### Finding the pressure at which Si4GeC5 (Cm) has the lattice parameter c we want

The goal is a lattice parameter c of 7.5228 Å for Si4GeC5 (Cm), within 0.0070 Å. We look for the pressure that gives it. The runs use PET-OMat-S in UPET 0.3.1. Nothing between the listed points is computed. The available settings are 0, 4, 8 and 12 GPa.

Start with 0 GPa. The value comes out at 7.6574 Å. The value came out too high. What we know is that pressure usually shortens the lattice parameters. So 8 GPa is the sensible next step. It gives 7.5635 Å.

From a straight line through the last two runs, the target sits at roughly 11.5 GPa. Running at 12 GPa, the closest option, gives 7.5223 Å. This meets the target 7.5228 Å within the tolerance. No more runs are needed.

This table puts every run from the text in one place. It keeps the order in which they ran.

\begin{tabular}{lr}
\hline
pressure (GPa) & c (Å) \\
\hline
0 & 7.6574 \\
8 & 7.5635 \\
12 & 7.5223 \\
\hline
\end{tabular}